The aim is to find which of 10 crystals of three elements has a basal-plane lattice thermal conductivity at 300 K of 38 W/(m K), to within 3 W/(m K). The basal-plane lattice thermal conductivity at 300 K is calculated for one candidate at a time with PET-OMat-S in UPET 0.3.1. The transverse speed of sound of each candidate is known from earlier calculations and is listed below.

| candidate | transverse speed of sound (km/s) |
|---|---|
| KLiSe (P4/nmm) | 2.33 |
| In2AsP (P3m1) | 2.36 |
| CaClF (P4/nmm) | 2.83 |
| AlBAs2 (P-4m2) | 3.79 |
| LaScO3 (P-6m2) | 2.89 |
| Al2InP3 (P3m1) | 3.54 |
| GaAlAs2 (R3m) | 3.03 |
| MgGa2Se4 (I-42m) | 2.11 |
| ZnGeN2 (I-42d) | 4.02 |
| GaBP2 (P-4m2) | 4.51 |

For crystals of three elements, previous results indicate that the basal-plane lattice thermal conductivity at 300 K is mostly higher where the transverse speed of sound is higher, and the search makes use of this. First to be calculated is LaScO3, with a basal-plane lattice thermal conductivity at 300 K of 7 W/(m K). The result lies below the target. The next choice, AlBAs2, has a higher transverse speed of sound of 3.79 km/s and gives 79 W/(m K). A straight line through the two most recent results gives an estimated transverse speed of sound of 3.28 km/s for the target. GaAlAs2, whose transverse speed of sound of 3.03 km/s is the nearest available, gives 36 W/(m K). This is the crystal that was sought, and the search ends here.